Calculations with rev-vdW-DF2, run in CP2K 2026.2, were used to find the biaxial strain in the (001) plane that brings the mean nearest-neighbour distance of WMoS4 (Pm) to 2.4311 Å, allowing a deviation of 0.0008 Å. For this question the available runs cover 0, +0.75, +1.5 and +2.25 % only.

At 0 %, the starting point, the calculation yields 2.4160 Å. So far the result is too low. It is known that stretching a crystal usually moves its atoms apart, so +0.75 % is the natural next step, and it gives 2.4208 Å.

Taking a straight line through the previous two runs, the target falls at about +2.36 %, and the closest setting that can be used, +2.25 %, produces 2.4310 Å. This result lies within the tolerance, and the search ends.